Which share of Si replaced by Sb brings the lattice parameter b of CaSi (Cmcm) to 10.962 Å within 0.010 Å? PBE+D3 runs in CP2K 2026.2 decide it. Settings other than 0, 6.25, 12.5 and 25 % cannot be run.

Run 1, at 0 %, gives 10.712 Å.

Too low at the first run, which used the outermost setting. The next run therefore uses 6.25 % and gives 10.785 Å.

By a linear estimate the target lies at about 21.4 %. Next run at 25 %, the nearest setting: 10.963 Å.

The target of 10.962 Å is met within tolerance, so the search stops here.

All runs above are tabulated here in order of execution.

| share replaced (%) | b (Å) |
|---|---|
| 0 | 10.712 |
| 6.25 | 10.785 |
| 25 | 10.963 |